# Crystals that contain boron: screening by band gap

Calculations with LDA in ABINIT are used to identify, among 10 crystals that contain boron, a crystal with a band gap of 2.51 eV, within 0.10 eV. Candidates are taken one at a time. These calculations used structures relaxed in advance with rev-vdW-DF2. The following table gives the known mean atomic mass of every candidate.

| candidate | structure | mean atomic mass (u) |
|---|---|---|
| BN | P-6m2 | 12.41 |
| GaB3PN3 | Pmm2 | 21.89 |
| AlBPN | P3m1 | 20.69 |
| AlB2N3 | Fmm2 | 15.10 |
| BN | P6_3/mmc | 12.41 |
| GaB3Sb2N2 | P3m1 | 46.71 |
| BSb | P6_3/mmc | 66.28 |
| BN | rock salt | 12.41 |
| GaB3P2N2 | P3m1 | 24.01 |
| AlGa3B2N6 | P3m1 | 28.48 |

Among crystals that contain boron, earlier calculations indicate that those with a higher mean atomic mass generally have a smaller band gap, and the selection was made on this basis.

1. For the first candidate, BN (P-6m2), the band gap comes out as 4.19 eV.
2. This result is too high, so a crystal with a higher mean atomic mass is taken next: AlGa3B2N6, with 28.48 u. It gives 0.00 eV.
3. The straight line through the two latest results indicates a mean atomic mass of about 18.85 u. Among those left, AlBPN, at 20.69 u, is nearest. It yields 0.00 eV.
4. This result is too low, so a crystal with a lower mean atomic mass is taken next: AlB2N3, with 15.10 u. It gives 2.68 eV.

Within the set of candidates, the search produced no match. According to the results and the rule governing the search, a mean atomic mass between 15.10 u and 20.69 u would be required. No untried candidate has a value in this interval. The result closest to it was 2.68 eV, for AlB2N3.